At which shear strain between [100] and [010] does the minimum direct gap of TiS3 (P2_1/m) reach 0.51 eV, within 0.01 eV? r2SCAN+D3(BJ) calculations in VASP are used to find out. Runs are available only at 0, +1.8, +3.6 and +5.4 %.

The search starts at 0 %, where the value is 0.54 eV.

With the first run at an end of the range and its result too high, the remaining candidates lie on one side. +1.8 % is run next and gives 0.51 eV. This is within the tolerance, and the search ends.